We want to find which of 10 crystals of space group Cm has a band gap of 1.69 eV, within 0.10 eV. We calculate the band gap for one candidate at a time with LAK in VASP 6.6.1. The crystal structures come from an earlier relaxation with PBE.

Before the search, we collect the known mean atomic mass of every candidate in a table.

| candidate | mean atomic mass (u) |
|---|---|
| Ga3In3Sb5P | 99 |
| Al2GaN3 | 28 |
| AlGa5Sb5N | 83 |
| Al3GaIn2P3N3 | 43 |
| AlGa3O6 | 33 |
| Ga2In3As3N2 | 74 |
| CaMgC4 | 19 |
| Pt8Si7Ge | 114 |
| Si8GeSn6C | 64 |
| Al2Ga2InAs5 | 68 |

Earlier results show a trend for crystals of space group Cm. When their mean atomic mass is higher, their band gap is mostly smaller, so I let this guide the choice.

1. The search opens with Si8GeSn6C, which gives 0.00 eV.
2. This is below the target, so we pick a crystal with a lower mean atomic mass next: Al2GaN3, with a mean atomic mass of 28 u. It gives 4.08 eV.
3. Drawing a straight line through the last two points, we find the target at a mean atomic mass of roughly 49 u. We choose Al3GaIn2P3N3, whose mean atomic mass of 43 u lies closest, and obtain 1.64 eV.

The search stops here, after three runs, because this crystal meets the target closely enough.